### Reaching a wanted minimum direct gap in ZrS2 (CdI2 type): a scan of the number of layers

The question here is which number of layers brings the minimum direct gap of ZrS2 (CdI2 type) to 1.313 eV within 0.006 eV. It is answered with LDA calculations in GPAW 26.7.0. The calculations used crystal structures that had been relaxed beforehand with PBE+D3(BJ). The choice is limited to 1, 2, 3 and 5 layers, because runs were possible only at these settings.

Starting at 1 layer gives a value of 1.432 eV. With the first run at the limit of the range and its value too high, only the settings on the far side were left to try. 2 layers came next and gave 1.405 eV. The direction was right, but the step was too small. A run further on, at 5 layers, gives 1.313 eV. The result lies close enough to 1.313 eV to count as a match, and the search stopped here.